We search 17 crystals of space group P6_3/mmc for a density of 3.42 g/cm³, within 0.80 g/cm³. Candidates are calculated one by one with RPBE in VASP.

We already have the mean atomic mass for all candidates. The table lists it.

```
candidate,mean atomic mass (u)
Sb,121.8
Te,127.6
Ru,101.1
Be,9.0
Ta,180.9
Bi,209.0
V,50.9
Ag,107.9
Ir,192.2
Re,186.2
Y,88.9
Sr,87.6
Sc,45.0
Cr,52.0
Os,190.2
Mg,24.3
In,114.8
```

For crystals of space group P6_3/mmc, earlier results show that a higher mean atomic mass mostly goes with a higher density. This guides the choice. First comes Ta, with a result of 15.71 g/cm³. We need to come down, so we choose Cr, whose mean atomic mass is lower, at 52.0 u. This gives 7.11 g/cm³. The value is too high. Next comes Be, whose mean atomic mass is lower, at 9.0 u. It gives 1.85 g/cm³. A straight line through the last two results puts the target at a mean atomic mass of about 21.8 u. The closest remaining candidate is Mg, at 24.3 u. It gives 1.70 g/cm³. The rule of thumb failed for Mg. Its result is further from the target, so mean atomic mass is not the whole story. The search continues. Since the value is too low, the next candidate has a higher mean atomic mass. That is Sc, with 45.0 u. Its result is 2.90 g/cm³. This is the crystal we looked for.